We wish to identify which of 9 crystals of space group R3m comes within 0.1 eV of a minimum direct gap of 1.4 eV. Each candidate is calculated separately in VASP with LAK. For each candidate, the mean nearest-neighbour distance is known from earlier calculations and is shown below.

| candidate | mean nearest-neighbour distance (Å) |
|---|---|
| NaPCO | 1.641 |
| AlBAsN | 1.808 |
| MgHgS2 | 2.493 |
| Ga2O3 | 1.962 |
| MgHgTe2 | 2.848 |
| B2SbP | 2.047 |
| ScGaO3 | 2.051 |
| TiSnPb2O6 | 2.091 |
| MgHgSe2 | 2.624 |

Within crystals of space group R3m, earlier results show that the minimum direct gap is mostly smaller when the mean nearest-neighbour distance is larger. This observation guides the choice that follows.

The first candidate is Ga2O3, with a calculated minimum direct gap of 2.7 eV. The result exceeds the target. Following the rule of thumb, we move to a larger mean nearest-neighbour distance and calculate MgHgS2, whose mean nearest-neighbour distance is 2.493 Å. The result is 1.3 eV. Since the value lies within the tolerance, this is the crystal we set out to find. In total the search required two runs.